Screening crystals of three elements for a specified density

Target: a density of 9.1 g/cm³ ± 0.1 g/cm³. Candidates: 10 crystals of three elements. Method: PBE, GPAW, one candidate per run. For each candidate the mean atomic mass is known in advance. The table gives these values.

| candidate | structure | mean atomic mass (u) |
|---|---|---|
| YScO3 | R3c | 36.37 |
| Hf6TaSi7 | C2/m | 103.46 |
| AlB3N4 | Amm2 | 14.43 |
| NiPd2Si6 | P-3m1 | 48.89 |
| TiMoGe | P3m1 | 72.15 |
| ZrNbSi2 | Immm | 60.08 |
| InAgSn | half-Heusler | 113.80 |
| GaCuSi | P4_2/mmc | 53.78 |
| AlBiN2 | P4/mmm | 65.99 |
| YRh2Ge2 | I4/mmm | 88.00 |

For crystals of three elements, previous results show that the density is mostly higher where the mean atomic mass is higher. The next candidate is chosen with this in mind.

YScO3 is calculated first, giving a density of 4.6 g/cm³. Too low. Moving to a higher mean atomic mass, the search takes Hf6TaSi7, whose mean atomic mass is 103.46 u, and obtains 9.1 g/cm³. That identifies the crystal in question, and the search stops here.